We seek the strain along [001] under uniaxial stress at which HfC (rock salt) has a density of 12.549 g/cm³, within 0.020 g/cm³. The calculations use TPSS in VASP 6.6.1. We can run the calculation at -2, -1, 0, +1 and +2 %, and at no other setting.

The search begins at −2 %. This gives 12.844 g/cm³. The value so far is too high. We know that stretching a crystal usually lowers its density. The next setting is therefore 0 %. It gives 12.662 g/cm³. From the last two runs, a straight line gives about +1.2 %. We take +1 %, the nearest setting. It returns 12.581 g/cm³. This moved toward the target but did not reach it. The next setting is +2 %, beyond the last. It yields 12.495 g/cm³. The settings +1 % and +2 % are neighbours. The target 12.549 g/cm³ lies between their results. Neither result is within the tolerance. The closest is +1 %, with 12.581 g/cm³. A straight line between the two results reaches the target at about +1.4 %.